Here we want to know what biaxial strain in the (010) plane brings the density of BN (Fmm2) to 2.272 g/cm³, within a tolerance of 0.005 g/cm³. Each step is a calculation with rev-vdW-DF2 using Quantum ESPRESSO. For this question, the allowed settings are -1, -0.5, 0, +0.5 and +1 %. A run at any other setting is not possible.

To begin, a run at 0 % yields 2.286 g/cm³. So far the value is too high. Since stretching a crystal usually lowers its density, the next setting should lie on the side this points to, so we try +1 %. It gives 2.239 g/cm³. Next, we draw a straight line through the last two points. It meets the target near +0.30 %, so we run at +0.5 %, the closest setting, and get 2.262 g/cm³. Here no available setting hits the target. Between 0 % and +0.5 %, two neighbours, the results fall on either side of 2.272 g/cm³, and both miss the tolerance. The nearest result comes from +0.5 %: 2.262 g/cm³. A straight-line estimate puts the target at about +0.29 %.